Goal: a band gap of 0.66 eV for Si (P6_3/mmc), within 0.01 eV, by varying the strain along [0001] under uniaxial stress. All runs use rSCAN in GPAW. Runs are possible only at 0, +0.8, +1.6 and +2.4 %.

The first run, at +2.4 %, gives 0.73 eV. The value from the first run, made at an end of the range, is too high. The settings left all lie on one side. The next run uses +0.8 % and yields 0.65 eV. The tolerance is met, which completes the search after two runs.